## On the pressure required for a given lattice parameter a of AlIn2As2P (Cm)

The question considered here is which pressure gives AlIn2As2P (Cm) a lattice parameter a of 13.84 Å, to within 0.03 Å. It is answered with PBE calculations carried out in GPAW. The set of settings at which calculations were possible is limited to 0, 2, 4 and 8 GPa.

Calculated at 0 GPa, the value is 13.90 Å.

Given that the present result is too high, and given that pressure usually shortens the lattice parameters, the appropriate next setting is 2 GPa. It gives 13.76 Å. Between the adjacent settings 0 GPa and 2 GPa the result passes the target of 13.84 Å, but neither lies within the tolerance. The nearest result is that of 0 GPa, namely 13.90 Å. By linear interpolation, the target would be reached at about 0.9 GPa.